Which crystal has a transverse speed of sound of 2.521 km/s, within 0.080 km/s? There are 10 crystals that contain antimony to choose from. We calculate the transverse speed of sound for one at a time, with MACE-MPA-0 in MACE. The mean atomic mass of each candidate is already known. It is listed below.

| candidate | mean atomic mass (u) |
|---|---|
| Zn4Bi3Sb (P-6m2) | 126.3 |
| Ga3InSb4 (P-43m) | 101.4 |
| AlGaInSb2As (Cm) | 88.3 |
| Al4SbAsP2 (Cm) | 45.8 |
| Al5BSb6 (P3m1) | 73.0 |
| InB4Sb5 (R3m) | 76.7 |
| Cs2NbSbO6 (Fm-3m) | 57.6 |
| Bi5Sb3 (R3m) | 176.3 |
| AlSbP2 (Cm) | 52.7 |
| Ga2In5Sb7 (R3m) | 111.8 |

Earlier results for crystals that contain antimony show that those with a higher mean atomic mass mostly have a lower transverse speed of sound. We use this to choose the next candidate.

1. Start with AlGaInSb2As. Its transverse speed of sound is 2.225 km/s.
2. The value is below the target. The next candidate should have a lower mean atomic mass. We take Al5BSb6, whose mean atomic mass is 73.0 u. The result is 2.398 km/s.
3. Fit a straight line to the last two results. The target then lies at a mean atomic mass of roughly 62.1 u. So we take Cs2NbSbO6, whose mean atomic mass is 57.6 u. It gives 3.779 km/s.

Summary of the search. Lower bound on the mean atomic mass: 57.6 u. Upper bound: 73.0 u. Both bounds follow from the results so far and the search rule. Untried candidates in this range: none. Closest result: Al5BSb6, with 2.398 km/s.